A search of crystals with the zinc-blende structure by volume per atom

The question is which of 11 crystals with the zinc-blende structure has a volume per atom of 27.54 Å³, within 0.70 Å³. I calculated the volume per atom for one candidate at a time, with r2SCAN+rVV10 in VASP.

The mean atomic mass is already known for each candidate. Here it is:

| candidate | mean atomic mass (u) |
|---|---|
| ZnO | 40.7 |
| SiSn | 73.4 |
| GaAs | 72.3 |
| GaP | 50.3 |
| GeS | 52.3 |
| BeS | 20.5 |
| GeSn | 95.7 |
| SiC | 20.0 |
| BN | 12.4 |
| NaF | 21.0 |
| AlP | 29.0 |

Among crystals with the zinc-blende structure, a higher mean atomic mass mostly goes with a larger volume per atom. That is what earlier results show. It guided my choice here.

The first candidate is GaP. Its volume per atom comes out as 20.05 Å³.

The result is below the target. I moved to a crystal with a higher mean atomic mass, SiSn with 73.4 u. It comes out at 27.14 Å³.

That settles it, after two runs in total.